### The isotropic strain at which Nb (bcc) reaches a target pressure

For Nb (bcc), we search for the isotropic strain that brings the pressure to −11.2 GPa. A result within 0.7 GPa counts as a match. The method is PBE, and the program is the unnamed code. Only the following settings are possible for the runs: -3, -2.5, -2, -1.5, -1, -0.5, +0.5, +1, +1.5, +2, +2.5 and +3 %.

At +1 %, the first run gives −4.8 GPa. The value so far is too high. We know that compressing the lattice raises the pressure. So the next run used +1.5 %. It gave −6.9 GPa. A straight line through the last two runs reaches the target at about +2.52 %. The nearest setting we can use is +2.5 %. It gives −10.9 GPa. So the target of −11.2 GPa is met within the tolerance. It took three runs.